Which of the crystals of space group P2/m has the wanted formation energy

The search covers 10 crystals of space group P2/m and seeks a formation energy of -1.106 eV/atom, within 0.060 eV/atom. Each step is one SevenNet-0+D3(BJ) calculation in SevenNet 0.13.0.

The mean nearest-neighbour distance of each candidate is known from earlier calculations and listed below.

```
candidate   mean nearest-neighbour distance (Å)
HfTiS4                                    2.450
Nb2O5                                     1.938
ZrPtSe4                                   2.569
CsRbBi2F8                                 2.416
BaSrTl4O4                                 2.593
CaMgCd2Cl8                                2.610
TaSbBr8                                   2.567
Li6LaYP4                                  2.541
Li6LaYAs4                                 2.616
NaMgHBr2                                  2.445
```

Earlier results for crystals of space group P2/m show that those with a larger mean nearest-neighbour distance mostly have a higher formation energy. This guides the choice.

Starting with HfTiS4, the calculation gives -1.534 eV/atom.

Since the value is too low, the next candidate has a larger mean nearest-neighbour distance: ZrPtSe4, with 2.569 Å. Result: -0.807 eV/atom.

Drawing a straight line through the last two results gives a mean nearest-neighbour distance of about 2.520 Å. The closest remaining crystal is Li6LaYP4, at 2.541 Å, with -1.074 eV/atom.

That is the crystal we were looking for, found after three runs.